**The bulk modulus across crystals that contain phosphorus and the search for a desired value**

Calculations with UPET, using PET-OMAD-S, are performed candidate by candidate in order to find which of 12 crystals that contain phosphorus has a bulk modulus of 15 GPa, within 2 GPa.

The volume per atom of every candidate is already known from previous calculations. The values are as follows.

```
candidate      structure  volume per atom (Å³)
AlGa4As2P3            Cm                21.159
Al2Ga4P3N3          P3m1                15.093
K5PS4Cl2            Amm2                30.013
Mg2CuAsP            P3m1                18.087
Ga2In4Sb3P3         P3m1                27.807
Al2Ga3As2P3           Cm                21.208
Al2In2Sb3P          P3m1                29.352
Cd2SiGeAs2P2          C2                22.859
MoP2                C2/m                14.320
Ga3In3SbAs2P3         Cm                24.921
Sc2AsP            P4/mmm                18.990
GaP                 R-3m                20.111
```

In earlier results for crystals that contain phosphorus, the volumes per atom and bulk moduli have mostly moved in opposite directions, a larger volume per atom usually meaning a lower bulk modulus. The selection follows this pattern. The calculation for AlGa4As2P3, the first candidate, yields 73 GPa. This is too high, so a crystal with a larger volume per atom is taken next: Al2In2Sb3P, whose volume per atom is 29.352 Å³. It gives 51 GPa. As the result exceeds the target, the next candidate should have a larger volume per atom. K5PS4Cl2, with 30.013 Å³, yields 15 GPa. This is the crystal that was sought, and the search ends after three runs.